The question was which of 10 crystals of space group Pca2_1 reaches a lattice parameter a of 5.151 Å within 0.050 Å, and we answered it by calculating one candidate at a time with r2SCAN in the unnamed code. The table gives the known mean atomic mass of every candidate.

```
candidate  mean atomic mass (u)
TiS2                       37.3
ZnSnN2                     53.0
ZnAlNO                     30.6
ZrS2                       51.8
HfO2                       70.2
ZrO2                       41.1
LiSiNO                     16.3
HfSe2                     112.1
HfS2                       80.9
NiAsP                      54.9
```

The choice is guided by earlier results for crystals of space group Pca2_1, in which a higher mean atomic mass mostly came with a larger lattice parameter a. Starting with ZrS2, we obtain 6.431 Å. Since the result is too high, we chose LiSiNO, whose mean atomic mass is lower at 16.3 u, and obtained 5.186 Å. That is close enough to the target, 5.151 Å, and the search ends with this crystal after two runs.